We seek the thickness of a film with (111) faces at which K2S (antifluorite) attains a band gap of 2.047 eV, within 0.009 eV, using PW91 calculations in Quantum ESPRESSO 7.5. All structures had been relaxed beforehand at the r2SCAN level. Calculations are, however, available only at 4.3, 8.6, 12.9 and 17.2 Å, so the answer must be drawn from these settings alone.

The first run, at 12.9 Å, gives 2.020 eV. The value falls short of the target. Since one run alone does not reveal the direction of change, a further calculation is performed at 8.6 Å, yielding 1.967 eV. The change moved the value away from the target, and 17.2 Å, on the opposite side, is tried next. This yields 2.042 eV. The target of 2.047 eV is thereby met to within the tolerance, and the search stops here.